This study searches for the biaxial strain in the (001) plane that brings the minimum direct gap of Si3Ge2 (C2/m) to 1.338 eV, to within 0.004 eV, using TASK calculations in GPAW. The crystal structures used here had been relaxed beforehand with r2SCAN. Runs can be performed at -2, -1, 0, +1 and +2 %, and at no settings in between.

A first calculation at 0 % returns 1.374 eV.

As the result is too high and the direction of change is not yet known, we try -1 % next and obtain 1.399 eV.

According to a straight line through the previous two runs, the target lies at about +1.4 %. At +1 %, the setting closest to this, the calculation gives 1.347 eV.

Moving on in the same direction, the next run at +2 % yields 1.337 eV, as the previous step was not large enough.

Since this falls within the tolerance, the search is finished.

Interpolation between the calculated runs gives about +1.90 % as the setting for exactly 1.338 eV.